The goal is a volume per atom of 24.272 Å³ for ZnSe (zinc blende), within 0.050 Å³. We vary the biaxial strain in the (111) plane and calculate each setting with PBE in VASP 6.6.1. We can run the calculations only at -1, 0, +1 and +2 %.

We begin with 0 %, which gives 23.600 Å³. With the value too low, we turn to +1 %, because stretching a crystal usually gives it more volume. This run gives 23.929 Å³. From the last two runs, a linear estimate gives about +2.0 %. The nearest setting we can use is +2 %, and it gives 24.264 Å³. The result falls within the tolerance, and we stop after three runs.